Here we're looking for the share of Cl replaced by Br that gives NaCl (rock salt) a volume per atom of 26.893 Å³, within 0.200 Å³. The calculations are done with PBE in GPAW. The runs are limited to 0, 25, 50, 75 and 100 %, with nothing in between.

Our first run is at 75 %, and it comes out at 26.403 Å³. We're under the target. To see which way things go, we try 50 %, and that gives 25.270 Å³. Wrong direction, so we go the other way, to 100 %, and get 27.467 Å³. We end up between 75 % and 100 %, two adjacent settings whose results straddle 26.893 Å³. Neither is close enough. If we pick the nearer, that's 75 % at 26.403 Å³, and a straight line between the two results crosses the target at around 87 %.